**Finding the right share of Mo replaced by W for a chosen lattice parameter c in MoSn2 (P6_222)**

Calculations with r2SCAN, run in VASP, are used here to find the share of Mo replaced by W that brings the lattice parameter c of MoSn2 (P6_222) to 7.4686 Å within 0.0010 Å. Not every setting is open to calculation. Runs can be carried out at 0, 33.3, 66.7 and 100 % only.

The search opens at 0 %, with a result of 7.4538 Å. With the first run at a limit of the range and its value too low, the remaining candidates all lie on one side. Trying 66.7 % next gives 7.4682 Å. That is within the tolerance, so the search ends after two runs.